Using UPET at the PET-OMat-S level, we search for the pressure that brings the volume per atom of Al2CoRu (Heusler) to 12.47 Å³ within 0.06 Å³. The accessible settings are limited to 0, 5, 10, 15 and 20 GPa.

At 0 GPa, the initial calculation yields 12.65 Å³. At this stage the result is too high. It is known that pressure lowers the volume per atom. The search therefore moves to 5 GPa, which yields 12.33 Å³. For the target of 12.47 Å³, the two neighbouring settings 0 GPa and 5 GPa give results on either side, both outside the tolerance. Closest among them is 5 GPa, with 12.33 Å³. Drawing a straight line between the two results gives about 2.8 GPa.